At which pressure does the lattice parameter c of SeS2 (C2) reach 9.4197 Å, within 0.0060 Å? Answered by PBE+D3(BJ) calculations in VASP. Runs are possible only at 0, 1, 2 and 4 GPa.

Beginning at 2 GPa: 9.3618 Å.
The value is below target. One run does not show which way to go, so 4 GPa is tried next, giving 9.4209 Å.
This is within tolerance, and the search ends after two runs.